## Which of the films that contain oxygen has the minimum direct gap we want

I looked for a crystal with a minimum direct gap of 3.246 eV, within 0.200 eV, among 14 films that contain oxygen, working through them one at a time with r2SCAN in the unnamed plane-wave code.

The table below lists the mean nearest-neighbour distance of each candidate, taken from earlier calculations.

```
candidate        crystal structure    film  mean nearest-neighbour distance (Å)
ZrTiO4(100)                 Pmn2_1   5.8 Å                               1.8417
ScZnGaO4(11-20)                R3m   4.9 Å                               1.9077
InCuO2(11-20)                 R-3m  10.1 Å                               1.9002
TiGeO4(010)                   Cmmm  12.9 Å                               1.8585
Bi2SO2(001)                   Pnnm   5.7 Å                               2.2500
LiTaO3(11-20)                  R3c   5.1 Å                               1.8596
LuTaO4(010)                     Pc  10.1 Å                               1.9677
MgO(11-20)                wurtzite   5.0 Å                               1.9177
SrZnO2(010)                   Pnma   8.3 Å                               2.0241
In2CO(11-20)                  P3m1   3.7 Å                               2.0874
In2MoO6(001)              P4_2/mnm  14.4 Å                               1.9608
Zn2GaNO2(100)               Cmc2_1  14.4 Å                               1.9121
AlGaO3(100)                   C2/m  17.9 Å                               1.8017
SnSiO4(100)                    I-4   7.9 Å                               1.6716
```

Since earlier results for films that contain oxygen show that a larger mean nearest-neighbour distance mostly comes with a smaller minimum direct gap, I let this guide the choice.

The first candidate was In2MoO6(001), with a minimum direct gap of 1.617 eV. To bring the value up, the next candidate needed a smaller mean nearest-neighbour distance, so I took AlGaO3(100) (1.8017 Å), which gave 4.183 eV. The last two results, joined by a straight line, point to a mean nearest-neighbour distance of about 1.8598 Å. Among the remaining crystals LiTaO3(11-20) is closest, with 1.8596 Å, and it gave 4.440 eV. LiTaO3(11-20) did not behave as the rule of thumb suggested and moved the result away from the target. Evidently the mean nearest-neighbour distance is not the whole story, and I kept going. Being too high, the result pointed to a crystal with a larger mean nearest-neighbour distance. That was MgO(11-20), at 1.9177 Å, with a result of 3.384 eV. That makes this crystal the one being looked for, and the search stops here.